Calculations with PBE+D3(BJ) in VASP 6.6.1 are used to find, among 9 crystals of space group R-3m that contain selenium, one with a Young's modulus of 74 GPa within 1 GPa. Each calculation treats a single candidate. Values of the formation energy are available for every candidate from prior calculations. They are given in the table.

| candidate | formation energy (eV/atom) |
|---|---|
| Sb2Se3 | −0.2745 |
| Sc2Se3 | −1.6737 |
| La2Se3 | −1.8906 |
| MgAl2Se2S2 | −1.1313 |
| Bi2Te2Se | −0.3048 |
| In2Se3 | −0.4922 |
| Y2Se3 | −1.8465 |
| As2Te2Se | −0.0702 |
| Sb4Te5Se | −0.1581 |

Within crystals of space group R-3m that contain selenium, those with a higher formation energy have in earlier results mostly shown a higher Young's modulus. The next candidate is chosen with this in mind. Starting with In2Se3, one obtains 54 GPa. Being below the target, the result points to a crystal with a higher formation energy. For Sb4Te5Se, with −0.1581 eV/atom, the calculation gives 64 GPa. This is too low, so a crystal with a higher formation energy is taken next: As2Te2Se, with a formation energy of −0.0702 eV/atom. It gives 73 GPa. Since this crystal matches the target of 74 GPa, the search concludes with it.